At which share of V replaced by Nb does HfV3O8 (Pmmm) reach a lattice parameter c of 6.55 Å, to within 0.01 Å? This is settled by PBEsol calculations run in VASP 6.6.1. Runs can be done at 0, 33.3, 66.7 and 100 % only.

At 100 %, the first calculation returns 6.92 Å.

With the starting run at the edge of the range and its value too high, all remaining candidates lie on one side. Result for 33.3 %: 6.55 Å.

This meets the tolerance. Search finished.